The search covers 10 strontium-doped crystals that contain oxygen. The goal is a maximum gap near the Fermi level within 0.080 eV of 0.616 eV, computed with PBEsol in VASP for one candidate after another. The change in volume per atom of every candidate is known from earlier calculations and listed below.

```
candidate	crystal structure	defect	change in volume (%)
BaZrO3	cubic perovskite	Sr-doped, cell of 40 atoms	-0.5
LuYO3	P-3m1	Sr-doped, cell of 30 atoms	3.0
Ba2ZrSnO6	P4/mmm	Sr-doped, cell of 30 atoms	-0.6
Sc2Si2O7	C2/m	Sr-doped, cell of 33 atoms	3.4
LaYAl2O6	R32	Sr-doped, cell of 40 atoms	0.7
MgO	rock salt	Sr-doped, cell of 54 atoms	3.4
LaMg2TaO6	R-3	Sr-doped, cell of 40 atoms	0.3
Ba2HfTiO6	Fm-3m	Sr-doped, cell of 40 atoms	-0.7
K2NiO2	I4/mmm	Sr-doped, −1% biaxial strain in the (001) plane, cell of 25 atoms	-1.0
LaY2AlO6	R3	Sr-doped, cell of 30 atoms	0.6
```

Earlier calculations on strontium-doped crystals that contain oxygen show changes in volume per atom and maximum gaps near the Fermi level rising mostly together: a larger change in volume per atom tends to come with a larger maximum gap near the Fermi level. The search relies on this.

The first candidate is Sr-doped LaY2AlO6, with a maximum gap near the Fermi level of 3.942 eV. Since the value exceeds the target, we pick Sr-doped K2NiO2, with a smaller change in volume per atom of −1.0 %. Its result is 0.560 eV. This crystal is the match, and the search concludes.